Which of the 12 crystals that contain chlorine has a density within 0.07 g/cm³ of 4.35 g/cm³? I calculated the candidates in turn with PBE, using GPAW.

The mean atomic mass of each candidate is already known and is listed below.

| candidate | structure | mean atomic mass (u) |
|---|---|---|
| Cs2SnPbI5Cl | Pmmm | 126.2 |
| Mg2CdPI2Cl | P4/mmm | 68.7 |
| Mg2BiCl | R3m | 73.3 |
| Na5I2Cl3 | C2/m | 47.5 |
| CrBrCl | P4/nmm | 55.8 |
| GeHClO | Pmm2 | 31.3 |
| Ba4HCl4F3 | I-42m | 62.4 |
| LaYBr3Cl3 | P-6 | 71.7 |
| GaAuAsCl | I2_12_12_1 | 94.3 |
| Rb2Au2I3Cl3 | Fmm2 | 105.2 |
| Tl2GeI3Cl3 | R3m | 107.6 |
| Cs5ICl4 | P4/mmm | 93.3 |

As a guide, earlier results for crystals that contain chlorine suggest that a higher mean atomic mass usually goes with a higher density, and candidates are chosen on that basis. The calculation for Mg2CdPI2Cl, the first candidate, gives 4.23 g/cm³. Too low, so Mg2BiCl was next, as its mean atomic mass of 73.3 u is higher. The result was 4.37 g/cm³. The result agrees with 4.35 g/cm³, which identifies this crystal as the one sought.